The aim was to find the pressure at which the mean nearest-neighbour distance of MnO2 (P4_2nm) reached 1.851 Å, within 0.002 Å. This was determined by calculations with r2SCAN in the unnamed plane-wave code. The calculations were restricted to 0, 4, 8 and 12 GPa, and no other settings were available.

At 0 GPa, the initial calculation yielded 1.861 Å.
The current value was too high, and because pressure usually brings the atoms closer together, the search turned to the side this implied. At 8 GPa the result was 1.846 Å.
From a linear estimate based on the last two runs, the target was expected at about 5.3 GPa. The next run, at 4 GPa, gave 1.854 Å.
Although the settings 4 GPa and 8 GPa were neighbours whose results enclosed the target of 1.851 Å, neither result fell within the tolerance. The nearest value, 1.854 Å, came from 4 GPa. A linear estimate between the two put the target at about 5.5 GPa.

The runs were made in the order shown in the table below.

```
pressure (GPa)  mean nearest-neighbour distance (Å)
0                                             1.861
8                                             1.846
4                                             1.854
```